### Target density for Zr3Ti3In2C2 (P-4m2): search over the biaxial strain in the (001) plane

It is to be determined at which biaxial strain in the (001) plane a density of 6.244 g/cm³ ± 0.010 g/cm³ is obtained for Zr3Ti3In2C2 (P-4m2). PBE calculations are run in GPAW 26.7.0 for this. The runs are restricted to 0, +0.75, +1.5 and +2.25 %.

A first run at 0 % gives 6.457 g/cm³. Because stretching a crystal usually lowers its density, a value that is too high indicates on which side the next setting should lie. The setting +1.5 % was taken and yielded 6.315 g/cm³. From a straight line through the last two results, the target is expected near +2.25 %. The run is made at +2.25 % and gives 6.246 g/cm³. The target of 6.244 g/cm³ is reached within the tolerance. No further settings were tried.